The aim is to identify, among 16 crystals that contain nickel, one with a shear modulus of 107 GPa (within 1 GPa), calculating candidates one after another with EAM in LAMMPS.

For reference, the table below lists the mean nearest-neighbour distance of all candidates, taken from earlier calculations.

| candidate | mean nearest-neighbour distance (Å) |
|---|---|
| Fe3CoNi4Pd4 (Pmm2) | 2.58 |
| FeCoNi2 (P-3m1) | 2.50 |
| FeCoNi2Pd2Pt2 (Pmmm) | 2.60 |
| FeCo2Ni3Pd2 (Pm) | 2.58 |
| FeCoNiPd (P2/m) | 2.58 |
| CoNiPdPt (Cmmm) | 2.55 |
| Fe2NiPt (I4/mmm) | 2.55 |
| Co3Ni4Pd (P2/m) | 2.50 |
| Fe2CoNi (R-3m) | 2.51 |
| NiCu2Au (P2/m) | 2.60 |
| NiPd (Fd-3m) | 2.65 |
| Fe3NiAu4 (P2/m) | 2.65 |
| FeNi5 (Pmmm) | 2.45 |
| Fe2Ni3Au3 (Pmmm) | 2.61 |
| Fe2NiPt (P4/mmm) | 2.53 |
| CoNi4Cu2Pt (P3m1) | 2.50 |

Earlier results for crystals that contain nickel show that those with a larger mean nearest-neighbour distance mostly have a lower shear modulus. This trend guided the choice of candidates.

For Co3Ni4Pd, the first candidate, the result is 65 GPa. Since the value falls short, a candidate with a smaller mean nearest-neighbour distance comes next. That is FeNi5 (2.45 Å), which gives 107 GPa. The search thus ends with this crystal, which meets the target within the tolerance.